At which biaxial strain in the (001) plane does Sc2TaVO8 (I-4) reach a minimum direct gap of 2.515 eV, within 0.004 eV? We answer that by running PBEsol calculations in the unnamed code. The runs are limited to -1.5, 0, +1.5 and +3 %, with nothing in between.

Our first run is at 0 %, and it comes out at 2.488 eV. The value is below the target, but one run doesn't tell us which way to move. At -1.5 % we get 2.516 eV. So we're within the tolerance, and that ends the search. Between the runs, exactly 2.515 eV would fall at approximately -1.45 %, by interpolation.